To find the pressure at which the density of In2TeSe (R3m) comes to 6.85 g/cm³ (within 0.05 g/cm³), I did a series of LDA calculations with CP2K. Keep in mind that the calculations can only be done at 0, 2, 4 and 8 GPa.

I started at 0 GPa, which gave 5.83 g/cm³. With the current value too low, and given that pressure raises the density, the sensible next step was 2 GPa. It produced 6.18 g/cm³. A straight line through the last two runs reaches the target at about 5.8 GPa. The nearest setting available is 4 GPa, which gave 6.45 g/cm³. Drawing a straight line through the last two results puts the target near 7.0 GPa, so I went to the closest setting, 8 GPa, and got 6.88 g/cm³. That was close enough, so the search ended after four runs.